## Searching crystals of space group P3m1 for a target minimum direct gap

The minimum direct gap of 10 crystals of space group P3m1 is not yet known. One with 1.51 eV, within 0.04 eV, is wanted. They are calculated one at a time with r2SCAN in GPAW. The geometries come from an earlier relaxation with rVV10. The mean atomic mass of each candidate is already known:

| candidate | mean atomic mass (u) |
|---|---|
| WMoTe3S | 116 |
| ZrSeS | 67 |
| HfSeS | 97 |
| GaGe2BiSe5 | 91 |
| Mo2TeS3 | 69 |
| ScGe2SbSe5 | 79 |
| Mo2Te3Se | 109 |
| W3MoSe2S6 | 83 |
| ScGe2SbTe5 | 106 |
| ScGe2SbS5 | 52 |

In crystals of space group P3m1, mean atomic mass and minimum direct gap mostly move in opposite directions, according to earlier results. So a higher mean atomic mass points to a smaller minimum direct gap. This guides the choice.

The search starts with ScGe2SbTe5. The result is 0.42 eV. Since this falls short of the target, the search moves to a lower mean atomic mass. ZrSeS has 67 u and gives 1.54 eV. Its value meets the target of 1.51 eV. This is the crystal that was looked for.